**Among crystals of two elements, a crystal with the wanted elastic constant C44**

This search covers 11 crystals of two elements and looks for an elastic constant C44 of 98.9 GPa within 4.0 GPa, using WC as implemented in SIESTA for one candidate after another.

From earlier calculations we already know the volume per atom of every candidate. Here they are:

| candidate | structure | volume per atom (Å³) |
|---|---|---|
| NbAs | I4_1md | 17.463 |
| InAu | NiAs type | 22.221 |
| TiCu3 | Fm-3m | 12.364 |
| Mg2Ge | antifluorite | 21.757 |
| GeO2 | P3_121 | 13.324 |
| KH | rock salt | 22.186 |
| CuPd | CsCl type | 12.969 |
| PbTe | rock salt | 33.837 |
| GeSn | P3m1 | 29.345 |
| CdS | wurtzite | 24.482 |
| Ni3Pd | Cu3Au type | 11.569 |

To pick candidates we lean on earlier results for crystals of two elements: those with a larger volume per atom mostly have a lower elastic constant C44. First up is NbAs, with a result of 83.2 GPa. Since we fell short, we look for a smaller volume per atom. CuPd, at 12.969 Å³, gives 98.0 GPa. That is close enough to 98.9 GPa, and this crystal is the one we were after.